Looking for the biaxial strain in the (010) plane that puts the in-plane stress of TiTa (Cmmm) at -0.5 GPa to within 0.1 GPa, using PET-OMAD-S calculations in UPET. The available settings are limited to -1, -0.5, +0.5 and +1 %, and the answer must be sought among these.

First run at +0.5 %: 0.6 GPa. With the value too high and knowing that more stretching needs more tensile stress, we step over to -0.5 %. That run gives -0.5 GPa. That is within the tolerance, so the search stops here after two runs.